Biaxial strain in the (11-20) plane needed for a chosen minimum direct gap in Li2NbBiO6 (R-3)

At which biaxial strain in the (11-20) plane does the minimum direct gap of Li2NbBiO6 (R-3) reach 1.83 eV, within 0.01 eV? Calculations with PBEsol in the unnamed code are used to find out. For this, the options are -3, -2, -1 and 0 %, with nothing outside that list.

We start at 0 %, which gives 1.78 eV. Run one used an extreme setting, and its value was too low. That leaves settings on one side only, and -2 % comes next, giving 1.87 eV. A linear estimate from the last two runs points to about -1.1 %. The closest setting we can use is -1 %, and it gives 1.83 eV. That falls within tolerance, which finishes the search in three runs.